At which biaxial strain in the (0001) plane does the volume per atom of C (P6_3/mmc) reach 8.53 Å³, within 0.02 Å³? I answer this with LDA calculations in SIESTA 5.4.2. I can only run the calculations at -1, -0.5, 0, +0.5 and +1 %, so the answer must be picked from these settings.

My first run, at 0 %, gives 8.35 Å³. With the value too low, I look at what we know: stretching a crystal usually gives it more volume. This points me to +0.5 %, and that run gives 8.46 Å³. Drawing a straight line through the last two results, I expect the target near +0.82 %. I run the closest available setting, +1 %, and get 8.57 Å³. I have to stop without a setting that fits. +0.5 % and +1 % sit next to each other and bracket 8.53 Å³, but each result is outside the tolerance. Of the two, +1 % comes closest at 8.57 Å³. On a straight line between them, the target would be met at about +0.82 %.